# A target density of states near the Fermi level among crystals that contain manganese

Target: a density of states near the Fermi level of 0.9 states/eV per atom, within 0.1 states/eV per atom, among 8 crystals that contain manganese. Each candidate is calculated in turn using revPBE in GPAW 26.7.0. Each structure had first been relaxed with PBEsol.

Listed below is the mean atomic mass of each candidate, known beforehand.

```json
[
  {"candidate": "MnCoAs4 (P2/m)", "mean atomic mass (u)": 69},
  {"candidate": "MnFeSb2O6 (R3)", "mean atomic mass (u)": 45},
  {"candidate": "BaSrMn2O5 (Pmmm)", "mean atomic mass (u)": 46},
  {"candidate": "MnCo6Pt (P4/mmm)", "mean atomic mass (u)": 75},
  {"candidate": "La2MnAlO6 (C2/m)", "mean atomic mass (u)": 46},
  {"candidate": "VMnBi2Br2 (Pm)", "mean atomic mass (u)": 114},
  {"candidate": "MnCoB2 (Pmn2_1)", "mean atomic mass (u)": 34},
  {"candidate": "MnZnO2 (P3m1)", "mean atomic mass (u)": 38}
]
```

Among crystals that contain manganese, a higher mean atomic mass has mostly gone with a higher density of states near the Fermi level in earlier results. The choice follows this.

The search starts with MnCo6Pt, which gives 1.5 states/eV per atom. The last result is too high, so a crystal with a lower mean atomic mass comes next: MnFeSb2O6, at 45 u. It gives 0.3 states/eV per atom. A linear estimate from the last two results places the target near a mean atomic mass of 60 u. The closest remaining candidate is MnCoAs4, at 69 u, which gives 0.4 states/eV per atom. Search closed without a match. On the results so far and the rule guiding the search, the wanted crystal should have a mean atomic mass between 69 u and 75 u, but none of the untried candidates falls within that range. The nearest result was that of MnCoAs4, at 0.4 states/eV per atom.